In this section I look among 14 crystals that contain osmium for one whose density is 17.87 g/cm³, to within 0.30 g/cm³. Each candidate was calculated in turn with r2SCAN, using VASP 6.6.1.

For each candidate the mean atomic mass is already known. It is listed in the following table.

| candidate | mean atomic mass (u) |
|---|---|
| ZrOs (CsCl type) | 140.73 |
| In12FeOs3 (Amm2) | 125.27 |
| TiOs (CsCl type) | 119.05 |
| OsSe2 (Pa-3) | 116.06 |
| Ta4Ru3Os (C2) | 152.16 |
| In2Os2O7 (Fd-3m) | 65.64 |
| OsSe2 (Pnnm) | 116.06 |
| Os2As2O7 (Fd-3m) | 58.39 |
| Al2Os (Pnma) | 81.40 |
| AlOs2W (Heusler) | 147.82 |
| HfOs (CsCl type) | 184.36 |
| Os2Bi2O7 (Fd-3m) | 82.76 |
| LuScOs4 (P6_3mc) | 163.47 |
| Os2Ge3 (P-4c2) | 119.67 |

In earlier results for crystals that contain osmium, the mean atomic mass and the density have mostly risen together, a higher mean atomic mass going with a higher density. I follow this trend in picking the next candidate.

The first candidate is In12FeOs3, with a density of 9.32 g/cm³.

The result is below the target. Moving to a higher mean atomic mass, I took HfOs, at 184.36 u, which gives 18.01 g/cm³.

That matches the target of 17.87 g/cm³, and the search among the crystals is complete.